Among 12 crystals that contain molybdenum, a crystal with a density of states near the Fermi level of 0.768 states/eV per atom is sought, with a tolerance of 0.010 states/eV per atom. Each candidate is calculated in turn, using r2SCAN+rVV10 in VASP. Each crystal structure had first been relaxed using PBEsol. For all candidates, the mean atomic mass is known in advance. It is listed in the following table.

| candidate | mean atomic mass (u) |
|---|---|
| VMoN2 (Pmm2) | 44 |
| TaNbMo2 (Heusler) | 116 |
| AlPtMo6 (Pm-3) | 100 |
| PtMo2 (R32) | 129 |
| ZrMoN2 (P3m1) | 54 |
| HfMoSe5 (I4mm) | 96 |
| MoB2 (P6_3/mmc) | 39 |
| VMoC (I-4m2) | 53 |
| TiMoC (P3m1) | 52 |
| HfMo2N3 (P-3m1) | 69 |
| WMoC (I-4m2) | 97 |
| TiMoC2 (R-3m) | 42 |

Earlier results for crystals that contain molybdenum show that those with a higher mean atomic mass mostly have a higher density of states near the Fermi level. This guides the choice of candidates. The search starts with AlPtMo6, which gives 0.486 states/eV per atom. A result that is too low calls for a higher mean atomic mass. The candidate PtMo2 has 129 u. It yields 0.766 states/eV per atom. With this result, the target of 0.768 states/eV per atom is met within the tolerance. The crystal sought has thus been found.